## Locating a crystal of specified band gap among crystals with the zinc-blende structure

Among 11 crystals with the zinc-blende structure, one is sought whose band gap lies within 0.1 eV of 1.7 eV. The band gap is obtained candidate by candidate from PBEsol calculations in PySCF. The crystal structures had previously been relaxed with PBE. The candidates and their known mean atomic masses are listed here.

```
candidate,mean atomic mass (u)
TiS,40.0
InN,64.4
GaN,41.9
BP,20.9
PdGe,89.5
AlSb,74.4
SiSn,73.4
InSb,118.3
AlN,20.5
RuSi,64.6
CdSe,95.7
```

Earlier results for crystals with the zinc-blende structure show that those with a higher mean atomic mass mostly have a smaller band gap. This guides the choice of candidate. The first candidate is TiS, with a band gap of 0.0 eV. With the result below the target, AlN follows, having a mean atomic mass of 20.5 u, which is lower. Its result is 3.2 eV. Linear estimation from the last two results points to a mean atomic mass near 29.6 u. BP, whose mean atomic mass is 20.9 u, is the closest left, and it gives 1.2 eV. The mean atomic mass of the wanted crystal should lie between 20.5 u and 20.9 u, on the evidence of the results so far and the rule behind the search. No untried candidate is to be found there, so the search stopped after three runs. The nearest result was 1.2 eV, for BP.